### GaAlP2 (P3m1): finding the strain along [0001] under uniaxial stress that gives a target effective hole mass

The question addressed by these PBE calculations in FLEUR MaX-R8.1 is at which strain along [0001] under uniaxial stress the effective hole mass of GaAlP2 (P3m1) equals 0.346 mₑ, within a tolerance of 0.008 mₑ. Only the settings -1.6, -0.8, 0, +0.8 and +1.6 % were available for the runs.

We start at 0 %, where the calculation yields 0.319 mₑ. The value is below the target. Since one run alone does not indicate the direction, a second calculation follows at -0.8 %, yielding 0.341 mₑ. This is within the tolerance of the target, so the search ends here.